Goal: find which of 15 films with (100) faces has an electron affinity of 3.5 eV, within 0.1 eV. Candidates are calculated one at a time with PBEsol in the unnamed plane-wave code. For each candidate, the band gap from earlier calculations is listed below.

```
candidate          crystal structure                     film  band gap (eV)
Cs2NbCuSe4(100)                 Fddd                    5.7 Å          0.236
Bi2SO2(100)                     Pnnm                    7.6 Å          1.634
AlGaInSb3(100)                  Imm2                    4.4 Å          0.909
Mg4ZnO5(100)                    C2/m                    4.3 Å          0.550
Y10S2O13(100)                      –   11 Å, S at the surface          2.204
Zn3Hg3Te2Se4(100)                  –  11 Å, Te at the surface          0.469
Mg2SiSnN4(100)                   I-4                    4.7 Å          0.879
AlB2PN2(100)                    Imm2                    5.1 Å          0.647
Ca2SnO4(100)                    Pbam                   14.3 Å          1.845
Li2SO4(100)                   P2_1/c                    8.1 Å          5.943
Zn3Hg3Se4S2(100)                   –   11 Å, S at the surface          0.903
GaAg2BS4(100)                    I-4                   13.7 Å          0.954
Rb2SiI5Br(100)                  I4mm                   15.8 Å          0.316
CdHgS2(100)                   Pna2_1                    7.2 Å          1.108
Li3PS4(100)                    I-42m                   11.1 Å          2.237
```

Among films with (100) faces, a larger band gap has mostly gone with a smaller electron affinity in earlier results, and the choice follows this.

We start with Zn3Hg3Se4S2(100). Its electron affinity comes out as 4.8 eV.

Too high. We move to a larger band gap and take Li3PS4(100) (2.237 eV), which gives 3.5 eV.

This crystal is therefore the one looked for. Search complete after two runs.